# Reaching a wanted minimum direct gap in Zn2SiO4 (I-42d) by adjusting the biaxial strain in the (001) plane

We now ask at which biaxial strain in the (001) plane the minimum direct gap of Zn2SiO4 (I-42d) reaches 5.165 eV, to within 0.005 eV, and we answer this with calculations using GLLB-SC in GPAW. The starting point for these calculations was a set of structures already relaxed with PBE. The calculations, however, can be carried out only at -3, -2, -1 and 0 %, so any answer has to come from among these settings.

The search opens with a run at 0 %, which gives 5.115 eV. A value that is too low at an end of the range tells us which way to go, since settings exist on one side only. The next step is −1 %, and this run gives 5.155 eV. Since the last step helped but did not reach the target, we go further, to −2 %, where the calculation gives 5.180 eV. The search ends without a setting that hits the target. The results for the neighbouring settings −2 % and −1 % bracket 5.165 eV, but neither lies within the tolerance. Interpolating linearly between them, the target would be reached at about −1.4 %, while the closest actual result is that of −1 %, 5.155 eV.